### ZnSiN2 (P3m1): strain along [1-100] under uniaxial stress needed for a given volume per atom

At which strain along [1-100] under uniaxial stress does ZnSiN2 (P3m1) have a volume per atom of 10.53 Å³? Tolerance 0.01 Å³. Runs use PBEsol in SIESTA 5.4.2. We can compute at -1.6, -0.8, 0, +0.8 and +1.6 % and at no other settings.

First run at -0.8 %: 10.43 Å³.

So far the value is too low. We know that stretching a crystal usually gives it more volume. That points to 0 %, which gives 10.48 Å³.

By a straight line through the last two points, the target lies at about +0.80 %. The run at +0.8 %, the closest setting available, gives 10.52 Å³.

This is within the tolerance of the target. The search ends.